Which thickness of a film with (110) faces gives CdTe (zinc blende) the right electron affinity

The question here is at which thickness of a film with (110) faces the electron affinity of CdTe (zinc blende) reaches 3.938 eV, within 0.030 eV. We'll answer it with PBE calculations in GPAW. The runs are limited to 4.7, 7, 9.3 and 11.7 Å, with nothing in between.

Our first run is at 11.7 Å, and it comes out at 4.016 eV. Too high on the first try, and that was at the end of the range, so there is nothing further in that direction. We go to 7 Å, which comes out at 3.812 eV. With the target between the runs at 7 Å and 11.7 Å, 9.3 Å is the natural next step. It gives 3.918 eV. This is close enough to 3.938 eV, within the tolerance, so the search is done after three runs.